Problem: at which pressure does the density of Pt3TeSe4S (Cm) reach 9.48 g/cm³, within 0.03 g/cm³? Calculations with r2SCAN+D3(BJ) in GPAW answer this. Runs can be carried out at 0, 1, 2 and 3 GPa and at no other setting.

First run: 0 GPa, result 9.22 g/cm³. With the value too low, the next setting is chosen on the side indicated by physics: pressure raises the density. This gives 1 GPa, with the result 9.47 g/cm³. The deviation from the target 9.48 g/cm³ is within the tolerance. The search ends here.